This search concerns ScNbPb2O6 (Pmm2): which biaxial strain in the (010) plane gives a density of 7.723 g/cm³, within 0.010 g/cm³? Each run is a MACE-MPA-0 calculation in MACE. The settings available for the runs are -3, -2, -1 and 0 %, and no others.

The first run, at 0 %, gives 7.428 g/cm³. The value so far is too low. Since stretching a crystal usually lowers its density, we move to -1 %, which gives 7.526 g/cm³.

The linear estimate from the last two runs puts the target near -3.0 %. We run at -3 %, the closest setting available, and get 7.726 g/cm³. That is within the tolerance, and the search ends after three runs.